**Searching crystals of three elements for a given effective hole mass**

Candidates: 13 crystals of three elements. Target effective hole mass: 0.71 mₑ, within 0.04 mₑ. Method: WC in FLEUR MaX-R8.1, one candidate at a time. These calculations start from structures relaxed with PBEsol. The band gap of every candidate is known from earlier calculations. It is listed below.

```
candidate              band gap (eV)
Rb4IF3 (Pm-3m)                  4.44
LiYTe2 (R-3m)                   0.74
SnPb3F8 (Pm-3m)                 3.49
Al4AsP3 (I-42m)                 1.28
SiGeO4 (Cmmm)                   3.05
Al3AsP2 (P3m1)                  1.22
Sc2GaN3 (P-3m1)                 0.73
TiCoBi (half-Heusler)           0.93
CaZnSe2 (P3m1)                  1.26
Mg3Te2S (P-3m1)                 0.46
Sc4GaN5 (I4/m)                  0.52
CuAsS2 (P3m1)                   0.47
ZrSn3C4 (P-43m)                 1.67
```

For crystals of three elements, band gap and effective hole mass tend to rise together. Earlier results show a larger band gap mostly paired with a larger effective hole mass. This steers the choice.

First up: LiYTe2, with a calculated effective hole mass of 0.45 mₑ. This undershoots. The search turns to Al4AsP3, whose band gap is larger at 1.28 eV. The result is 0.31 mₑ. The result for Al4AsP3 moved away from the target. This goes against the rule of thumb. The band gap alone does not decide the outcome. I need a higher value, so I go to a crystal with a larger band gap. For ZrSn3C4, with 1.67 eV, I get 0.71 mₑ. This is the crystal that was looked for. The search took three runs.